Here 11 films that contain mercury are screened for a work function of 4.097 eV, within 0.060 eV. The work function of each candidate is computed separately with r2SCAN in the unnamed code.

Earlier calculations provide the mean nearest-neighbour distance of the candidates. The following table summarises them.

| candidate | crystal structure | film | mean nearest-neighbour distance (Å) |
|---|---|---|---|
| TiCo2Hg(110) | Heusler | 8.6 Å | 2.42 |
| Th4AgHg(101) | – | 9 Å, Hg at the surface | 3.10 |
| Au9HgSn2(100) | C2 | 13.1 Å | 2.80 |
| Y4InAgHg2(11-20) | R-3m | 7.8 Å | 3.13 |
| Al21Ag5Hg2(11-20) | – | 10 Å, Hg at the surface | 2.74 |
| Mg3Cu20Hg2P10(001) | – | 9 Å, Hg at the surface | 2.30 |
| ZnHgPd2(101) | – | 9 Å, Hg at the surface | 2.61 |
| ThHg2(11-20) | P6_3/mmc | 7.2 Å | 3.06 |
| KHg2(100) | Imma | 10.2 Å | 3.23 |
| Cd5HgO6(010) | C2/m | 15.0 Å | 2.30 |
| MgHgS2(110) | P4/mmm | 16.3 Å | 2.64 |

For films that contain mercury, earlier results link mean nearest-neighbour distance and work function. Those with a larger mean nearest-neighbour distance mostly have a smaller work function. This relation guides the choice. The first candidate, KHg2(100), gives 2.918 eV. Since the result is too low, MgHgS2(110) is chosen next for its smaller mean nearest-neighbour distance of 2.64 Å. It yields 4.886 eV. Line through the last two results: mean nearest-neighbour distance ≈ 2.88 Å. Nearest candidate left is Au9HgSn2(100) at 2.80 Å. It gives 4.665 eV. A straight line through the last two points indicates a mean nearest-neighbour distance of about 3.21 Å, and Y4InAgHg2(11-20), whose mean nearest-neighbour distance of 3.13 Å is the nearest among the rest, returns 3.691 eV. A straight line through the last two results puts the target at a mean nearest-neighbour distance of about 2.99 Å. Of the crystals left, ThHg2(11-20) comes nearest (3.06 Å) and gives 4.082 eV. This value is within the tolerance. The search thus ends after five runs with this crystal.